Setting the volume per atom of NaAgS (Pnma) by varying the pressure

At which pressure does the volume per atom of NaAgS (Pnma) come to 17.5 Å³, within 0.4 Å³? This question is answered here with PBE calculations in GPAW. Only the settings 0, 2, 4 and 8 GPa were available for the runs.

I started with a run at 0 GPa, which gives 24.3 Å³. Physics gives a clear hint here: pressure lowers the volume per atom. With the value too high, the next setting to try was 4 GPa, and it produced 18.3 Å³.

The last step went in the right direction but not far enough, so the next run was made further on at 8 GPa, which gives 17.3 Å³. That is within the tolerance, so this run concluded the search.